Calculations with SevenNet-l3i5 in SevenNet 0.13.0 are used to find which of 15 films that contain tin reaches a surface energy of 1.59 J/m², within 0.05 J/m². We go through the candidates one by one. Earlier calculations give the mean nearest-neighbour distance of each candidate. The table below lists these values.

| candidate | crystal structure | film | mean nearest-neighbour distance (Å) |
|---|---|---|---|
| SrSnO3(001) | Pnma | 5.8 Å | 2.09 |
| PtSn4(110) | Ccce | 8.4 Å | 2.73 |
| TiCo2Sn(110) | Heusler | 6.5 Å | 2.53 |
| SnSb(001) | rock salt | 9.1 Å | 3.02 |
| CuAu3Sn4(100) | C2/m | 16.1 Å | 2.72 |
| MgSnPb4S6(110) | P2/m | 10.8 Å | 2.71 |
| BaAg2SnS4(001) | I222 | 8.3 Å | 2.53 |
| GeSnSe2(11-20) | R3m | 8.2 Å | 2.66 |
| SnF2(111) | fluorite | 16.7 Å | 2.39 |
| Ni3Sn4(110) | C2/m | 3.9 Å | 2.56 |
| SnO2(100) | rutile | 7.2 Å | 2.05 |
| Sr2TiSnO6(100) | P4/mbm | 5.7 Å | 2.03 |
| Mg2Sn(111) | antifluorite | 3.9 Å | 2.88 |
| SiGeSnN4(010) | P2_1/m | 7.8 Å | 1.79 |
| Si2GeSnC2(100) | Imm2 | 6.2 Å | 2.01 |

A trend from earlier results guides the choice. Among films that contain tin, those whose mean nearest-neighbour distance is larger mostly have a surface energy that is lower.

The first candidate is SnO2(100), which gives 1.09 J/m². We are below the target, so the next crystal should have a smaller mean nearest-neighbour distance. SiGeSnN4(010) fits, with 1.79 Å, and gives 1.62 J/m². We are now within the tolerance, so this is the crystal the search was meant to find.